The aim of this part of the work was to locate the pressure for which the Fermi velocity of Sc (hcp) equals 2.525 ×10⁵ m/s within a tolerance of 0.010 ×10⁵ m/s. The calculations were carried out with r2SCAN in VASP. Since runs are possible only at 0, 1.5, 3 and 4.5 GPa, the answer is restricted to these values.

At 0 GPa, the initial run gives 2.372 ×10⁵ m/s. The opening run used an extreme setting and fell short of the target. This left settings on only one side to test, so 1.5 GPa was tried next and yielded 2.448 ×10⁵ m/s.

The straight line defined by the last two results crosses the target at approximately 3.0 GPa, so the next run was made at 3 GPa, the nearest available setting. It yields 2.525 ×10⁵ m/s. The result is thus within the tolerance, and the search concluded after three runs in total.